We seek the pressure at which BeS (zinc blende) has a band gap of 2.841 eV, to within 0.010 eV. The band gap is calculated with LDA using Elk. The geometries used here come from an earlier relaxation with PBEsol. Consider only 0, 3, 6, 9 and 12 GPa, since runs at any other setting are not possible here.

We begin at 9 GPa and obtain 2.718 eV. The value is below the target, and a single point gives no direction. We therefore try 12 GPa, which gives 2.662 eV. From the last two runs, a linear estimate gives 2.4 GPa. The run at the nearest setting, 3 GPa, yields 2.837 eV. This meets the target of 2.841 eV within the tolerance. The search ends after three runs.